**Selecting from crystals of space group R-3m by longitudinal speed of sound**

Which of 10 crystals of space group R-3m has a longitudinal speed of sound of 5.5 km/s, within 0.2 km/s? We calculate the longitudinal speed of sound one candidate at a time with PET-MAD-S 1.6 in UPET.

Earlier calculations give the mean nearest-neighbour distance of each candidate:

```
candidate,mean nearest-neighbour distance (Å)
GaInSb2,2.9153
AuPt,2.8220
Ba2AuClO2,2.4178
TaAlC2,2.1771
MgSn2Bi2,3.0652
LiSbTe2,3.0289
Y4Zn2CuIr,2.9870
PtSn3S8,2.4795
ZnAl4Pd,2.5313
Sc4C3,2.1912
```

The choice is guided by earlier results for crystals of space group R-3m: those with a larger mean nearest-neighbour distance mostly have a lower longitudinal speed of sound.

1. Sc4C3 is tried first, with a longitudinal speed of sound of 7.7 km/s.
2. Since the value lies above the target, we turn to ZnAl4Pd, whose mean nearest-neighbour distance is larger at 2.5313 Å. It gives 6.0 km/s.
3. Too high. A larger mean nearest-neighbour distance is needed, so AuPt (mean nearest-neighbour distance 2.8220 Å) is calculated, giving 3.4 km/s.

The search ends without a match. The results so far and the guiding rule place the wanted mean nearest-neighbour distance between 2.5313 Å and 2.8220 Å, but no untried candidate falls in this interval. The closest result is that of ZnAl4Pd, at 6.0 km/s.